Among 9 crystals of space group P2/m, we seek one with a Fermi velocity of 3.30 ×10⁵ m/s to within 0.10 ×10⁵ m/s, calculating the Fermi velocity with r2SCAN in VASP 6.6.1 for one candidate at a time. Prior to these calculations, all structures were relaxed using PBE. Each candidate is listed below together with its mean atomic mass, which is known beforehand.

\begin{tabular}{lr}
\hline
candidate & mean atomic mass (u) \\
\hline
Fe2CoPt & 91 \\
TiTaRe2 & 150 \\
Fe2CoPd & 69 \\
TaRe2Mo & 162 \\
AgW3 & 165 \\
TaWMo2 & 139 \\
NiPtRu2 & 114 \\
Ti2RuMo & 73 \\
MnFe2Ni & 56 \\
\hline
\end{tabular}

Among crystals of space group P2/m, previous calculations show that a higher mean atomic mass generally accompanies a higher Fermi velocity. The selection is informed by this correlation.

For the first candidate, AgW3, the calculated Fermi velocity is 3.86 ×10⁵ m/s. As this exceeds the target, a crystal with a lower mean atomic mass is chosen next: TiTaRe2, with 150 u, which gives 5.36 ×10⁵ m/s. The calculation for TiTaRe2 runs against the rule of thumb, moving away from the target, so the mean atomic mass cannot be the only guide. We continue with the remaining candidates. Since the result lies above the target, the next candidate should have a lower mean atomic mass. The choice is Fe2CoPt (91 u), giving 3.30 ×10⁵ m/s. The result agrees with 3.30 ×10⁵ m/s within the tolerance, so this crystal is the one sought.